**Point defects in crystals that contain silicon screened for a target maximum gap near the Fermi level**

This entry records the search for a crystal, among 11 point defects in crystals that contain silicon, with a maximum gap near the Fermi level of 1.702 eV, within 0.100 eV. The maximum gap near the Fermi level is calculated with PBEsol in Quantum ESPRESSO, one candidate at a time.

Previous calculations give the following values of the distance to the site's neighbours for the candidates.

| candidate | crystal structure | defect | mean distance to neighbours (Å) |
|---|---|---|---|
| SiGeO4 | I4_1md | In-doped, cell of 36 atoms | 2.04 |
| Si3GeO8 | P-4 | As-doped, cell of 24 atoms | 2.33 |
| Si3Ge3N8 | Imm2 | Sb-doped, cell of 28 atoms | 2.08 |
| TiSi2C3 | P3m1 | Hf-doped, cell of 48 atoms | 2.10 |
| Si5GeN8 | I-4 | S-doped, cell of 28 atoms | 2.20 |
| Si5SnC6 | P3m1 | Ga-doped, cell of 48 atoms | 2.01 |
| SiC | R3m | 6.67% Al | 1.98 |
| SiN2 | Pa-3 | Al-doped, cell of 24 atoms | 1.97 |
| ZnCdSiO4 | I2_12_12_1 | F-doped, cell of 28 atoms | 1.67 |
| Si | diamond | B-doped, cell of 32 atoms | 2.05 |
| RuSi | P2_13 | Ge-doped, cell of 32 atoms | 2.73 |

For point defects in crystals that contain silicon, previous results show a tendency for the maximum gap near the Fermi level to be smaller where the distance to the site's neighbours is larger. This is used to guide the search. In-doped SiGeO4 is taken as the starting candidate, and its maximum gap near the Fermi level is found to be 2.914 eV. With the value too high, As-doped Si3GeO8 is chosen next for its larger distance to the site's neighbours of 2.33 Å. The calculation returns 1.732 eV. The deviation from the target is within the tolerance, which identifies this crystal as the one sought.